For Mg4Te3Se (Cm), the biaxial strain in the (001) plane is sought at which a density of 3.67 g/cm³ is obtained, with a tolerance of 0.01 g/cm³. All runs were carried out with PET-OMAD-S in UPET. The settings accessible to the calculations are restricted to -1.5, 0, +1.5 and +3 %.

The search is started at 0 %, which yields 3.70 g/cm³.

It is known that stretching a crystal usually lowers its density. With the value so far too high, +1.5 % was therefore calculated next, giving 3.65 g/cm³. Between the neighbouring settings 0 % and +1.5 %, the calculated values enclose the target of 3.67 g/cm³, yet neither is close enough to it. Of the two, +1.5 % is closer, giving 3.65 g/cm³. The target is estimated by linear interpolation to be reached near +0.9 %.